Which share of Tl replaced by Cd gives CaTl (CsCl type) the maximum zone-centre vibration frequency we want

This search looks for the share of Tl replaced by Cd that gives CaTl (CsCl type) a maximum zone-centre vibration frequency of 158 cm⁻¹, within 1 cm⁻¹. All runs use PET-OMAD-S in UPET. The available settings are 0, 33.3, 66.7 and 100 %, and no others can be run.

The first run, at 66.7 %, gives 169 cm⁻¹. The value is too high, but one run does not show the direction. We try 33.3 % next and get 166 cm⁻¹.

The step helped but did not get us there, so we push on to 0 %, which gives 158 cm⁻¹. With that, the result is inside the tolerance and no further runs are needed.